Here we search for one setting. What biaxial strain in the (001) plane brings the volume per atom of SiO2 (P1) to 17.60 Å³? We accept any result within 0.04 Å³. The runs use VASP with PBEsol. Our choice is limited to -2, -1, 0, +1 and +2 %. Any other setting is outside what we can compute.

Our starting point is 0 %. There the value is 17.26 Å³. So far the value is too low. Since stretching a crystal usually gives it more volume, the search moves to +1 %. That run gives 17.42 Å³. Fit a straight line to the last two points. The target falls at roughly +2.1 %. So we run at +2 %, the nearest setting. We get 17.60 Å³. That meets the tolerance. No further runs are needed.